An effective electron mass of 0.062 mₑ is wanted, within 0.010 mₑ. The candidates are 12 crystals that contain indium. Each is calculated in turn, with LDA in SIESTA. Values of minimum direct gap from earlier calculations are available for all candidates. They are shown here.

| candidate | minimum direct gap (eV) |
|---|---|
| AlGaInAs3 (P3m1) | 0.3 |
| AlGa2In2N5 (R3m) | 1.3 |
| Ga2InN3 (P3m1) | 0.6 |
| AlGaIn3N5 (R3m) | 0.4 |
| ScGa2InO6 (R3) | 3.1 |
| Al3InAs4 (P-43m) | 1.4 |
| Sc2InN3 (I4/mmm) | 0.4 |
| NaIn2CuTe2Se2 (C2) | 0.3 |
| MgAlInO4 (R3m) | 2.9 |
| LiIn3P2Te2 (P-4m2) | 0.8 |
| Al2Ga2InP5 (Imm2) | 1.4 |
| Ga2In3AsP4 (R3m) | 0.5 |

The choice is guided by earlier results for crystals that contain indium. In these, a larger minimum direct gap mostly went with a larger effective electron mass. The first candidate is Al3InAs4. Its effective electron mass comes out as 0.151 mₑ. The result is too high. A smaller minimum direct gap is therefore sought. Ga2In3AsP4 is chosen (0.5 eV), and it gives 0.057 mₑ. This crystal meets the requirement. The search is finished after two runs.